**Target uniaxial stress for In6WO12 (R-3): scan of strain along [1-100] under uniaxial stress**

At which strain along [1-100] under uniaxial stress does the uniaxial stress of In6WO12 (R-3) reach 0.61 GPa within 0.20 GPa? Determined by calculations with PBEsol in GPAW. Only the settings -1, -0.5, +0.5 and +1 % are available for runs.

Starting at −1 %, the result is −1.48 GPa.

It is known that more stretching needs more tensile stress. With the value too low, this favours +0.5 %, which gives 0.75 GPa.

That matches 0.61 GPa within tolerance, and the search stops here, after two runs.